The biaxial strain in the (10-10) plane is varied for Cu7Ag (P-6m2). The aim is a strain normal to the plane of -1.41 %, with a tolerance of 0.20 %. LAMMPS computes each run with EAM. Only the following settings can be computed: -1.5, -0.75, +0.75 and +1.5 %.

We start at +0.75 %. The result is -0.76 %. The value so far is too high. We know that a crystal that is stretched in a plane usually gets thinner across it. The next setting is therefore +1.5 %. It gives -1.50 %.

The target of -1.41 % is met within the tolerance. The search stops here. An interpolation between the runs puts exactly -1.41 % at about +1.409 %.